The task: find one of 12 crystals that contain gallium whose Debye temperature is 313 K, within 20 K. We calculate candidates one by one with LDA in GPAW.

Earlier work gives us the volume per atom for all candidates. The table collects them.

| candidate | volume per atom (Å³) |
|---|---|
| GaInAs2 (P3m1) | 24.766 |
| GaBP2 (P3m1) | 15.484 |
| LaGa2 (P6/mmm) | 22.556 |
| GaInS3 (R3c) | 19.391 |
| VGa (P4/mmm) | 13.213 |
| GaTlSe2 (I4/mcm) | 24.160 |
| GaAlP2 (P3m1) | 20.084 |
| Ga4SbAs2P (P-42m) | 22.987 |
| GaB2SbAs2 (I-4m2) | 17.488 |
| GaInAs2 (P-4m2) | 24.698 |
| GaIn3Sb4 (P-43m) | 31.734 |
| GaBP2 (P-4m2) | 15.369 |

Earlier data on crystals that contain gallium show a trend. Those with a larger volume per atom mostly have a lower Debye temperature. We let this trend guide the search.

The search begins with GaBP2 (P3m1), at a Debye temperature of 609 K.

This is too high. So we pick a crystal with a larger volume per atom: GaInAs2 (P3m1), with 24.766 Å³. It gives 277 K.

A straight line through the last two results puts the target at a volume per atom of about 23.760 Å³. GaTlSe2 comes nearest among those left, with 24.160 Å³. It gives 183 K.

The result for GaTlSe2 moves away from the target. This goes against the rule of thumb. So the volume per atom is not all that counts. The search goes on. We need a higher value, so we move to a smaller volume per atom. GaInS3 has 19.391 Å³ and gives 303 K.

That matches the target of 313 K, and we stop here after four runs.